The task is to find the pressure at which Ti2AlAuO6 (P4/mmm) has a lattice parameter a of 3.7528 Å, within 0.0040 Å. The runs use r2SCAN in VASP 6.6.1. Only the following settings are available: 0, 3, 6, 9 and 12 GPa.

At 12 GPa, the first run gives 3.7365 Å.

Here the value is too low. It is known that pressure usually shortens the lattice parameters, so 6 GPa is chosen next. The run gives 3.7731 Å.

From the last two runs, a linear estimate gives about 9.3 GPa. Of the settings available, 9 GPa is nearest: 3.7544 Å.

Since this lies within the tolerance of the target value, no further runs are needed.